## Searching crystals that contain strontium for a given longitudinal speed of sound

Goal: a longitudinal speed of sound of 4.06 km/s, with a tolerance of 0.09 km/s. Candidates: 13 crystals that contain strontium. Method: PBEsol in Quantum ESPRESSO, one crystal per run.

Each candidate comes with a known mean atomic mass, as follows:

```
candidate	structure	mean atomic mass (u)
SrAl2H2	P-3m1	28.7
Ba2SrAl3Si3H3	R3	44.2
Sr2VAlO6	Fm-3m	34.9
SrSb2O6	P-31m	47.5
Sr3BiAs	Pm-3m	109.4
SrCa2N2	P-3m1	39.2
Sr3PbO	Pm-3m	97.2
SrS	rock salt	59.8
SrCaOsH6	F-43m	36.0
Sr3PCl3	Pm-3m	57.2
Sr2SO	P4/mmm	55.8
SrAuSb	P6_3/mmc	135.5
SrAg2S2	P-3m1	73.5
```

Among crystals that contain strontium, those with a higher mean atomic mass mostly have a lower longitudinal speed of sound, according to earlier results. The choice follows that.

First up: Sr3BiAs. Result: 3.54 km/s. Too low. A crystal with a lower mean atomic mass comes next: Sr3PbO, at 97.2 u. It gives 4.00 km/s. The search ends here, after two runs. This crystal is the one sought.